## Search over share of Ti replaced by Nb for a target lattice parameter b of Ti3Al5Co4 (Pm)

The aim is a lattice parameter b of 3.622 Å for Ti3Al5Co4 (Pm), within 0.008 Å, and the share of Ti replaced by Nb needed for it is determined by calculation (PBEsol, the unnamed code). Only the settings 0, 33.3, 66.7 and 100 % are available for the runs.

A first run was made at 100 %, giving 3.774 Å. As the value from the first run, made at the edge of the available settings, was too high, only settings on one side are left to be considered. The run with 66.7 % gives 3.730 Å. The next run was made further along, at 33.3 %, because the last step had not gone far enough. It gave 3.676 Å. The direction of the last step was correct, but it did not go far enough. At 0 %, further on, 3.619 Å was obtained. The tolerance is met, so the search is ended here. By interpolation between the runs, a value of exactly 3.622 Å is expected at about 1.8 %.